## Setting the pressure to reach a target change in volume per atom in Sr2MgNb2PbO9 (P-3m1)

The aim was a change in volume per atom of -5.013 % for Sr2MgNb2PbO9 (P-3m1), within 0.600 %, by varying the pressure. Calculations used PET-OMat-S in UPET 0.3.1. Only 5, 10, 15 and 20 GPa are available as settings for the runs.

We started at 20 GPa. This gives -10.758 %. The first run, at one end of the range of settings, gave a value below the target. All remaining settings lay on one side of it. We therefore ran 15 GPa next, which gave -8.633 %. The linear estimate is 6.5 GPa. The nearest setting we can use is 5 GPa. It gives -3.389 %. A straight line through the last two runs points to about 8.1 GPa. The run at 10 GPa, the nearest setting, gives -6.215 %. 5 GPa and 10 GPa are adjacent settings, and the target of -5.013 % falls between their results. Neither result lies within the tolerance. The search therefore ends without a match. The nearest result is -6.215 %, from 10 GPa. By linear interpolation, the target would be reached near 7.9 GPa.